**Adjustment of biaxial strain in the (001) plane to reach a target strain normal to the plane in TiVP4O14 (P1)**

The question considered here is the biaxial strain in the (001) plane at which TiVP4O14 (P1) attains a strain normal to the plane of 2.2 %, with a tolerance of 0.2 %. Calculations with PBE, carried out in the unnamed code, are used to answer it. Calculations are available only at -2, -1, +1 and +2 %.

Initially, a run is made at +2 %. It returns -1.6 %.
A crystal that is stretched in a plane usually gets thinner across it, as is known. As the value so far is too low, the search continues with -1 %, which produces 1.1 %.
A straight line through the last two runs reaches the target at about -2.2 %. The nearest available setting lies at -2 %, where the result is 2.1 %.
This lies within the tolerance, and no further runs are required.

For reference, all runs are collected in the table below in chronological order.

| strain (%) | normal strain (%) |
|---|---|
| 2 | -1.6 |
| -1 | 1.1 |
| -2 | 2.1 |